I want to find the biaxial strain in the (0001) plane at which ZrHfTiN3 (P3m1) has a mean nearest-neighbour distance of 2.2289 Å, within 0.0008 Å. For this I use SevenNet-0 in SevenNet 0.13.0. The runs I have available cover 0, +0.75, +1.5 and +2.25 % and nothing in between.

To start, I take 0 % and get 2.2137 Å. Since the value is too low and stretching a crystal usually moves its atoms apart, I shift to +0.75 %. The result there is 2.2184 Å. From a straight line through the two latest points I estimate about +2.43 %. So I run at +2.25 %, the nearest setting available, and find 2.2292 Å. With 2.2292 Å at +2.25 %, I have reached 2.2289 Å within the tolerance, after three runs in total.

All the runs I went through are set out below in the order in which they were done.

| strain (%) | mean nearest-neighbour distance (Å) |
|---|---|
| 0 | 2.2137 |
| 0.75 | 2.2184 |
| 2.25 | 2.2292 |